Finding the right strain along [010] under uniaxial stress for a chosen mean nearest-neighbour distance in Mg2Cd3Te4Se (Cm)

The task is to find the strain along [010] under uniaxial stress at which Mg2Cd3Te4Se (Cm) has a mean nearest-neighbour distance of 2.772 Å, within 0.001 Å, using PET-OMat-S calculations in UPET. Not every setting is open to calculation. Runs can be carried out at -1.5, 0, +1.5 and +3 % only.

Starting at +1.5 %, the calculation gives 2.768 Å. It is well established that stretching a crystal usually moves its atoms apart. Given that the current value is too low, +3 % is the natural next choice, and it yields 2.772 Å. With that, the target of 2.772 Å is met within the tolerance after two runs.